Picking a crystal from crystals with the zinc-blende structure by its density of states near the Fermi level

Calculations with rSCAN in GPAW, one candidate at a time, are used to find which of 11 crystals with the zinc-blende structure has a density of states near the Fermi level of 0.751 states/eV per atom, allowing 0.030 states/eV per atom. The table below lists the mean atomic mass of each candidate, which is already known.

```
candidate  mean atomic mass (u)
BiSb                      165.4
GaBi                      139.4
GaGe                       71.2
CuO                        39.8
NiO                        37.3
PtGe                      133.9
WN                         98.9
CoSi                       43.5
InGe                       93.7
GeSn                       95.7
GePb                      139.9
```

For crystals with the zinc-blende structure, previous calculations show that those with a higher mean atomic mass usually have a lower density of states near the Fermi level, and the search makes use of this trend.

1. The calculation begins with InGe and returns 0.659 states/eV per atom.
2. That is too low, so the next candidate should have a lower mean atomic mass: GaGe, with 71.2 u. It gives 0.570 states/eV per atom.
3. Against expectation, GaGe takes the value away from the target. The mean atomic mass alone cannot decide the matter, and the search goes on. Since the value is below the target, the search moves to a crystal with a lower mean atomic mass, namely CoSi (43.5 u), which gives 0.465 states/eV per atom.
4. The result for CoSi moved away from the target, against the rule of thumb, so the mean atomic mass is evidently not all that counts. The search goes on. Being too low, the result points towards a lower mean atomic mass, so NiO is tried next. Its mean atomic mass is 37.3 u, and it yields 0.737 states/eV per atom.

With that, the target of 0.751 states/eV per atom is met within the tolerance, and the search has found its crystal after four runs.